To find the pressure that brings the minimum direct gap of WMoO6 (P4cc) to 0.996 eV within 0.010 eV, a series of PBEsol calculations was run in Quantum ESPRESSO. Calculations are, however, available only at 0, 2.5, 5 and 7.5 GPa, so the answer must be drawn from these settings alone.

We begin at 5 GPa, which gives 0.954 eV. The result lies below the target, but one run cannot indicate the direction to move. A second run at 2.5 GPa gives 0.894 eV.

A linear estimate from the last two points places the target near 6.8 GPa, so the next run is at 7.5 GPa, the closest setting available. It gives 0.995 eV. This agrees with the target of 0.996 eV to within the tolerance, and the search ends after three runs.